Calculations at the SevenNet-0 level with SevenNet were used to find the biaxial strain in the (110) plane for which the mean nearest-neighbour distance of BaMn2As2 (I4/mmm) equals 2.6194 Å to within 0.0010 Å. The search is limited to the values 0, +1, +2 and +3 %, at which calculations can be performed.

The search was started at 0 %, where 2.6016 Å was found. The value obtained so far was too low. Since stretching a crystal usually moves its atoms apart, the search moved to +2 %, which gave 2.6191 Å. This result agrees with the target within the tolerance, so that no further runs were required.